Calculations with PET-MAD-S 1.6, run in UPET, are used here to find which of 12 crystals that contain gallium has a mean nearest-neighbour distance of 2.64 Å, within a tolerance of 0.04 Å, testing one candidate at a time. The mean atomic mass needs no new calculation, since it is known for every candidate. Here it is.

```
candidate,structure,mean atomic mass (u)
AlGa3Sb2As2,Cm,78.69
AlGa3Sb2As2,Pmm2,78.69
Al2Ga2InAs5,Cm,68.28
AlGa4InN6,P3m1,42.06
Ga2InAsN2,P3m1,59.53
GaAlN2,P3m1,31.18
GaAg9Sn2,P-3m1,106.50
GaBiN2,P3m1,76.68
GaBSbN,Pmm2,54.08
Ga3InSb2As2,R3m,89.67
Ga2GeTe4,R-3m,103.21
Al2GaAuSb4,Cm,100.96
```

In earlier results for crystals that contain gallium, the mean atomic mass and the mean nearest-neighbour distance have mostly risen together, so that a higher mean atomic mass meant a larger mean nearest-neighbour distance. The search follows this trend.

First in line is Ga3InSb2As2, with a result of 2.56 Å.

The last result lies below the target, which calls for a higher mean atomic mass. The candidate Al2GaAuSb4, at 100.96 u, yields 2.66 Å.

This is close enough to the target of 2.64 Å, so this crystal is the one the search was looking for, found after two runs.